## Finding the biaxial strain in the (100) plane that gives YCuSe2 (P2_1/c) the wanted volume per atom

The aim here is to find the biaxial strain in the (100) plane at which YCuSe2 (P2_1/c) has a volume per atom of 19.892 Å³, within 0.060 Å³. The calculations use PET-OMat-S+D3(BJ) in UPET. Runs exist for -3, -1.5, 0, +1.5 and +3 % and for no other settings.

The search begins at +3 %, with a result of 20.746 Å³. The value so far is too high. Since stretching a crystal usually gives it more volume, the next setting to try is 0 %, which gives 20.225 Å³. Going by a straight line through the last two runs, the target should be at about −1.9 %. Running at the nearest setting, −1.5 %, gives 19.928 Å³. It is within the tolerance, so the search is done after three runs.

Here are all the runs described above, in the order they were made.

| strain (%) | volume per atom (Å³) |
|---|---|
| 3 | 20.746 |
| 0 | 20.225 |
| −1.5 | 19.928 |